# Target minimum direct gap: a search through crystals that contain tin

Target: a minimum direct gap of 0.54 eV, within 0.10 eV. Candidates: 13 crystals that contain tin. Each is calculated in turn with PBEsol in VASP 6.6.1.

The following table gives the formation energy of the candidates. These values come from earlier calculations.

```
candidate            formation energy (eV/atom)
YTaNi2Sn2 (R3m)                         -0.5356
Ba3Hf2SnO9 (P-3m1)                      -3.1138
Zn4SiSnO8 (I-4)                         -1.7529
HfSn3O8 (P2)                            -2.2235
TiSnPb2O6 (P2_1/c)                      -1.9458
BaTiSnPbO6 (I-4)                        -2.3747
Ca2ZrSnO6 (Pmm2)                        -2.7610
CsTlSn2Cl6 (P4/mmm)                     -1.2187
ZnSnO3 (Amm2)                           -1.3673
AgSnBO4 (I-4)                           -1.5088
ZrHfSnO6 (P3m1)                         -2.8914
Ce2CdSnO6 (R3)                          -2.4095
Cs2BaSnBr5Cl (Amm2)                     -1.7358
```

For crystals that contain tin, earlier results link the formation energy to the minimum direct gap. A higher formation energy mostly means a smaller minimum direct gap. Candidates are chosen accordingly.

HfSn3O8 is calculated first. It gives 2.31 eV. Too high. The next pick is CsTlSn2Cl6, whose formation energy is higher, at -1.2187 eV/atom. It gives 0.55 eV. The condition is fulfilled by this crystal. No further candidates are examined.